Hf2TiC3 (P-3m1): the biaxial strain in the (0001) plane needed for a target mean nearest-neighbour distance

This search finds the biaxial strain in the (0001) plane that gives Hf2TiC3 (P-3m1) a mean nearest-neighbour distance of 2.2543 Å, within 0.0020 Å. Each run is a PBE calculation in VASP. Only the settings -1.5, -0.75, 0, +0.75 and +1.5 % can be computed.

A first calculation at -1.5 % returns 2.2470 Å. So far the result is too low. Because stretching a crystal usually moves its atoms apart, the search moves to 0 %. The result there is 2.2640 Å.

Drawing a straight line through the last two points puts the target near -0.86 %. At -0.75 %, the nearest available setting, the value is 2.2554 Å. This is within the tolerance, so the search ends.